This search asks which of 14 crystals of space group P4/nmm reaches a density of 9.8 g/cm³, with a tolerance of 0.2 g/cm³. The calculations use PBE in the unnamed plane-wave code and treat the candidates one by one. To guide the search, we use the mean atomic mass, which is already known for every candidate and is listed in the following table.

```
candidate  mean atomic mass (u)
LiLaTiO4                     37
HfTaN2                       97
ErCuAs2                      95
Bi                          209
ZrSnTe                      113
NdHS                         59
BaClF                        64
YInN2                        58
NbSiAs                       65
NaSrInHg                    107
MoSiAs                       66
YClO                         47
WSiAs                        96
LaMgBiSb                    123
```

Earlier results for crystals of space group P4/nmm show that those with a higher mean atomic mass mostly have a higher density as well, and we can use this to guide our choice. The first candidate is MoSiAs, and the calculation gives a density of 7.1 g/cm³. This is too low, so we next try a crystal with a higher mean atomic mass: ZrSnTe, whose mean atomic mass is 113 u. It gives 7.6 g/cm³. That falls short of the target, so we move to a higher mean atomic mass and calculate LaMgBiSb (123 u). The result is 7.0 g/cm³. The rule of thumb did not work for LaMgBiSb, whose result lies further from the target. The mean atomic mass is evidently not the whole story, and we keep searching. Since the result is too low, the next candidate should have a higher mean atomic mass. Bi, at 209 u, gives 9.9 g/cm³. With this result we have found the crystal we were after, and no further calculations are needed. In total, the search for 9.8 g/cm³ took four runs.